# Finding a crystal with a chosen band gap among crystals that contain phosphorus

This search covers 11 crystals that contain phosphorus. The goal is a band gap of 0.45 eV, within 0.04 eV. Candidates are calculated one at a time with WC in SIESTA. Each candidate comes with a known mean atomic mass. Here are the values.

```
candidate    structure  mean atomic mass (u)
AlGa4InAs5P         Cm                    69
Al2SbP           P-4m2                    52
BP                R-3m                    21
AlSb6As3P4         R3m                    79
GaIn3P4           Pmm2                    67
K4CdP2            R-3m                    47
AlIn3P3N          P3m1                    60
Ga5As3P2          Imm2                    64
Ta4Nb2AsPC4         Cm                    89
GaInP2             R3m                    62
Al2GaP3           P3m1                    36
```

Earlier data on crystals that contain phosphorus help here. In these, the band gap is mostly smaller where the mean atomic mass is higher. This tells us which candidate to try. We start with Ta4Nb2AsPC4. The result is 0.00 eV. We are below the target. Next is AlGa4InAs5P, with a lower mean atomic mass of 69 u. Its result is 0.46 eV. This crystal meets the tolerance. The search ends after two runs.